## Searching crystals of space group I-4m2 for a chosen minimum direct gap

Here we have 13 crystals of space group I-4m2. We want one whose minimum direct gap is 2.7 eV, give or take 0.1 eV. The runs use LDA in VASP, one candidate at a time. We already have the volume per atom for all candidates from earlier calculations. They are listed below.

| candidate | volume per atom (Å³) |
|---|---|
| SiGe9 | 21.9 |
| Al5SbAs2P2 | 22.6 |
| HfTiGe2O8 | 10.9 |
| Al3Sb2As | 26.6 |
| YNbSiGeS8 | 21.0 |
| Al3AsP2 | 20.9 |
| LaNbSiGeO8 | 11.9 |
| Zn4CdTe5 | 28.2 |
| SiGe2 | 21.6 |
| ZrHfSiGeO8 | 11.0 |
| AlB2PN2 | 9.1 |
| LuScV2O8 | 11.8 |
| BaTiV2O8 | 13.0 |

The volume per atom helps us here. In earlier results for crystals of space group I-4m2, crystals with a larger volume per atom mostly had a smaller minimum direct gap.

1. Our first choice is ZrHfSiGeO8. The calculated minimum direct gap is 5.0 eV.
2. The value is above the target. Next comes Al5SbAs2P2, whose volume per atom is larger at 22.6 Å³. The result is 1.0 eV.
3. The result is too low. A crystal with a smaller volume per atom should help. We choose BaTiV2O8, at 13.0 Å³, and get 1.5 eV.
4. This lies below the target. So we move to a smaller volume per atom. LuScV2O8 has 11.8 Å³ and gives 2.7 eV.

This crystal meets the target of 2.7 eV. The search ends after four runs.